The task in this entry is to find, among 10 crystals of space group R-3m that contain sulfur, one whose band gap is 3.599 eV within 0.100 eV. Each candidate is calculated separately with GLLB-SC in GPAW 26.7.0. The structures used here had been relaxed beforehand with PBEsol, not with the method of the calculations themselves.

The table below gives the known mean atomic mass of all candidates.

| candidate | mean atomic mass (u) |
|---|---|
| Cs2CdS2O6 | 49 |
| ZrSn3S8 | 59 |
| KYS2 | 48 |
| RbBiS2 | 90 |
| LiYS2 | 40 |
| AgBiS2 | 95 |
| YTlS2 | 89 |
| KBiS2 | 78 |
| TiSn3S8 | 55 |
| Cu2S | 53 |

Earlier results for crystals of space group R-3m that contain sulfur show that those with a higher mean atomic mass mostly have a smaller band gap, and I use this to guide the choice. For KBiS2, the first candidate, the result is 2.869 eV. The result stays under the target, so the next candidate should have a lower mean atomic mass. For ZrSn3S8, with 59 u, I get 1.668 eV. With ZrSn3S8 the value moved the wrong way, which shows that mean atomic mass is not the only factor. I carry on. Since the result lies below the target, I choose a candidate with a lower mean atomic mass. It is LiYS2 (40 u), and the result is 3.571 eV. This crystal fits 3.599 eV, and it ends the search after three runs.